# The uniaxial stress of AlNi3 (Cu3Au type) as a function of strain along [111] under uniaxial stress

For AlNi3 (Cu3Au type), we seek the strain along [111] under uniaxial stress giving a uniaxial stress of -5.5 GPa, with a tolerance of 0.6 GPa, from PBEsol calculations carried out in the unnamed plane-wave code. Calculations are available only at -1.6, -0.8, +0.8 and +1.6 %.

We begin at -0.8 %, which gives -2.9 GPa. The value so far is too high. Since more stretching needs more tensile stress, the next run used -1.6 %, which gave -5.9 GPa. This value falls within the tolerance, and no further runs are needed.